BeBrCl (Ima2): finding the strain along [001] under uniaxial stress that gives a chosen volume per atom

At what strain along [001] under uniaxial stress does the volume per atom of BeBrCl (Ima2) reach 24.553 Å³, within 0.020 Å³? Calculations with PET-OMat-S+D3(BJ) in UPET answer this question. The settings open to calculation are -2, -1, 0, +1 and +2 %.

The first run, at 0 %, gives 24.318 Å³. At this stage the value is too low. Because stretching a crystal usually gives it more volume, the search moves to +2 %. The result is 24.550 Å³. The result falls within the tolerance around the target. The search is complete after two runs.